The ionisation energy of GaAlAs2 (P-4m2) was calculated with SIESTA 5.4.2 at the LDA level for several values of the thickness of a film with (100) faces, until a value of 5.186 eV was reached within 0.003 eV. The crystal structures had been relaxed beforehand with PBE. No runs are possible at settings other than 6.1, 10.2, 14.3 and 18.3 Å.

The search was started at 18.3 Å, where 5.177 eV was found.

The first run was performed at an end of the range of settings and fell short of the target. The remaining candidates therefore lay on one side only, and the calculation was repeated with 14.3 Å, giving 5.185 eV. With this value, the target is reproduced within the tolerance, and the search was terminated.